## Setting the lattice parameter a of Si3SnO8 (Immm) by varying the share of Si replaced by Hf

We seek the share of Si replaced by Hf at which Si3SnO8 (Immm) has a lattice parameter a of 5.9638 Å. A deviation of 0.0400 Å is accepted. The lattice parameter a is calculated with SevenNet-l3i5, using SevenNet 0.13.0. Only the settings 0, 33.3, 66.7 and 100 % can be computed. Values between them are not available.

We begin at 66.7 %. The result is 6.2267 Å. The value is too high, but one run gives no direction. A further run at 100 % is needed. It yields 6.4744 Å. A straight line through the last two runs reaches the target at about 31 %. The nearest available setting is 33.3 %. It gives 5.9760 Å. This is within the tolerance. No further run is needed.